Which strain along [001] under uniaxial stress gives Ta2W2Mo (Fmm2) a density of 16.84 g/cm³, to within 0.01 g/cm³? This is determined by calculations with PBEsol in VASP 6.6.1. Runs are possible at -2.4, -1.6, -0.8 and 0 % only.

Run 1, at 0 %: 16.79 g/cm³. The search moves to -0.8 %, because the value is too low and stretching a crystal usually lowers its density. At -0.8 % the result is 16.84 g/cm³. This is within the tolerance, and the search ends after two runs.